The target is a lattice parameter a of 4.2112 Å for GeSb (NiAs type), with an accepted deviation of 0.0100 Å. The required share of Ge replaced by Sn is found from a series of PET-OMAD-S calculations in UPET 0.3.1. The available settings are limited to 0, 25, 50, 75 and 100 %, and no runs are possible at other values.

The first run is made at 25 % and gives 4.0072 Å. This value is below the target. Since the direction of the required change cannot be inferred from a single run, a second run is made at 75 %, which gives 4.1372 Å. The last step went in the right direction but not far enough, so the next run is made further on, at 100 %. It gives 4.2063 Å. With this result inside the tolerance, the search is complete after three runs.